At which pressure does the lattice parameter c of In2Te3 (R-3m) reach 28.7852 Å, within 0.0400 Å? We answer this with calculations using r2SCAN+D3(BJ) in VASP. Runs are available at 0, 0.5, 1 and 2 GPa and at no other settings.

We start at 0 GPa and get 29.2990 Å.
The result is too high, and pressure usually shortens the lattice parameters. Following that, we choose 0.5 GPa for the next run and obtain 29.0133 Å.
Drawing a straight line through the last two results, we expect the target near 0.90 GPa. We run at 1 GPa, the closest setting we can use, and get 28.7847 Å.
This result is close enough to the target, so the search stops after three runs.